At what pressure does the change in volume per atom of ZrO2 (fluorite) reach −4.581 %, to within 0.200 %? We answer this with calculations using MACE-MPA-0 in MACE. We can carry out runs at 3, 6, 9 and 12 GPa and at no other settings.

Starting at 9 GPa, we find −3.514 %. This is too high, and a single run does not tell us which way to go. A second run at 12 GPa gives −4.532 %. This meets the tolerance, and no further runs are needed.